Target Fermi velocity within crystals of two elements: candidate search

Among 12 crystals of two elements, one with a Fermi velocity of 3.59 ×10⁵ m/s within 0.30 ×10⁵ m/s is searched for. Each candidate is calculated in turn with PBE using GPAW 26.7.0. Structures relaxed beforehand with PBE+D3(BJ) were used. For each candidate, the known mean atomic mass is given in the following table.

<table>
<tr><th>candidate</th><th>mean atomic mass (u)</th></tr>
<tr><td>PtPb2 (P-3m1)</td><td>203.2</td></tr>
<tr><td>CrN (I4/mmm)</td><td>33.0</td></tr>
<tr><td>PtAs2 (P-3m1)</td><td>115.0</td></tr>
<tr><td>TaS2 (R3m)</td><td>81.7</td></tr>
<tr><td>HgS (NiAs type)</td><td>116.3</td></tr>
<tr><td>HgS (rock salt)</td><td>116.3</td></tr>
<tr><td>TiN (I4/mmm)</td><td>30.9</td></tr>
<tr><td>PtSb2 (P-3m1)</td><td>146.2</td></tr>
<tr><td>NiTe2 (CdI2 type)</td><td>104.6</td></tr>
<tr><td>WN (I4/mmm)</td><td>98.9</td></tr>
<tr><td>FeTe (P4/nmm)</td><td>91.7</td></tr>
<tr><td>TiSe2 (CdI2 type)</td><td>68.6</td></tr>
</table>

In choosing among the candidates, use is made of the observation that, for crystals of two elements, a higher mean atomic mass mostly goes with a higher Fermi velocity.

1. A Fermi velocity of 9.69 ×10⁵ m/s is obtained for PtPb2, the first candidate.
2. The result is too high. NiTe2, whose mean atomic mass is lower at 104.6 u, follows and gives 6.06 ×10⁵ m/s.
3. A straight line through the last two points meets the target at a mean atomic mass of about 37.5 u. The nearest remaining crystal is CrN (33.0 u), which gives 3.19 ×10⁵ m/s.
4. The result is too low. TaS2, whose mean atomic mass is higher at 81.7 u, follows and gives 2.77 ×10⁵ m/s.
5. The result for TaS2 moved away from the target, against the rule of thumb, so the mean atomic mass is not all that counts. The search is continued. Since the value is too low, FeTe is calculated next for its higher mean atomic mass of 91.7 u. The result is 3.12 ×10⁵ m/s.
6. Since the value is too low, WN is calculated next for its higher mean atomic mass of 98.9 u. The result is 3.73 ×10⁵ m/s.

With six runs made in total, this crystal is identified as the one sought.